Which of 9 crystals of space group P1 has a band gap of 1.62 eV within 0.06 eV? To answer this, the band gap was calculated candidate by candidate using LDA in GPAW.

For each candidate, the mean nearest-neighbour distance is available from earlier calculations and is given in the following table.

| candidate | mean nearest-neighbour distance (Å) |
|---|---|
| Al2In10Sb10AsP | 2.663 |
| Bi2Sb2Te5S | 2.913 |
| Bi4Sb4Te10SeS | 2.925 |
| GeSeS | 2.270 |
| Cs2Ge2I2Br3Cl | 2.847 |
| Zr2HfTiO8 | 2.001 |
| Al6GaBP8 | 2.227 |
| GaSiGe2 | 2.535 |
| Al2In4B2Sb3As5 | 2.344 |

For crystals of space group P1, earlier results indicate that the band gap tends to be smaller when the mean nearest-neighbour distance is larger. This was used to select the next candidate.

First, Zr2HfTiO8 was calculated. The result is 2.89 eV. Since the value exceeds the target, Al2In4B2Sb3As5 was taken next because of its larger mean nearest-neighbour distance of 2.344 Å. The result is 0.00 eV. From a straight line through the previous two results, the target corresponds to a mean nearest-neighbour distance of about 2.152 Å. Al6GaBP8, at 2.227 Å, is nearest among those left. Its result is 1.20 eV. The search was stopped after three runs. According to the results so far and the rule used to select candidates, the sought crystal should have a mean nearest-neighbour distance in the range 2.001 Å to 2.227 Å. No untried candidate lies in this range, and the closest value obtained was 1.20 eV, for Al6GaBP8.